For GeSnO4 (Cmmm), the band gap depends on the biaxial strain in the (001) plane. The search seeks a band gap of 0.795 eV, within 0.010 eV. The calculations use GPAW 26.7.0 with PBEsol. The possible settings are -0.75, 0, +0.75 and +1.5 %. Values between them were not calculated.

The search starts at 0 %. This gives 0.929 eV. The value is above the target. The direction is not yet known, so a second run follows at +1.5 %. The result is 0.789 eV. This is within the tolerance, and the search ended. Between the runs, an interpolation puts exactly 0.795 eV at about +1.436 %.